# Finding the share of Cl replaced by H at which LiCl (rock salt) has the wanted band gap

We want to find the share of Cl replaced by H at which the band gap of LiCl (rock salt) comes to 6.60 eV, to within 0.20 eV, using PBE+D3(BJ) calculations in CP2K. We did not relax the structures with the same method. They had been relaxed with PBEsol before these calculations. Only the settings 0, 25, 50, 75 and 100 % are available for runs.

The search begins at 25 %, with a result of 5.15 eV.

This is too low. A single run says nothing about which way the value moves, so we tried 0 % as well and got 6.54 eV.

That meets the target of 6.60 eV within the tolerance, which ends the search after two runs.